We look for a crystal among 12 crystals of space group C2 whose minimum direct gap is 5.32 eV, within 0.10 eV. The minimum direct gap is calculated with PBEsol, using VASP 6.6.1, for one candidate after the other.

The following table shows the known mean atomic mass of each candidate.

| candidate | mean atomic mass (u) |
|---|---|
| Ga3AsP2O12 | 29.9 |
| ZrSi3O8 | 25.3 |
| SnCO4 | 32.5 |
| Sc2In2N3F3 | 41.9 |
| MgIn2Se2S2 | 68.0 |
| Si2GeSnO8 | 31.3 |
| Sc4Te3Se3 | 80.0 |
| CdSi2GeO7 | 32.1 |
| Sn2Se3S | 84.4 |
| KInP2O7 | 29.8 |
| Ti4GeSnO12 | 31.9 |
| Lu2NbVO8 | 51.8 |

The choice of candidate is guided by earlier results for crystals of space group C2, in which a higher mean atomic mass mostly came with a smaller minimum direct gap.

For CdSi2GeO7, the first candidate, the calculated minimum direct gap is 3.21 eV. Too low. The next choice is ZrSi3O8, with a lower mean atomic mass of 25.3 u, and it yields 5.26 eV. Since this is close enough to 5.32 eV, we have found the crystal and stop here after two runs.